A search for a target volume per atom of NbSiC2 (P3m1) by adjusting the biaxial strain in the (0001) plane

The question here is which biaxial strain in the (0001) plane brings the volume per atom of NbSiC2 (P3m1) to 12.143 Å³ within 0.020 Å³. It is answered with PBEsol calculations in Quantum ESPRESSO. The choice is limited to -1, 0, +1 and +2 %, because runs were possible only at these settings.

The search begins at +2 %, and the result there is 12.436 Å³.

Up to this point the value was too high. It is known that stretching a crystal usually gives it more volume, so the search moved to 0 % and obtained 12.130 Å³.

This is within the tolerance, so the search ended after two runs.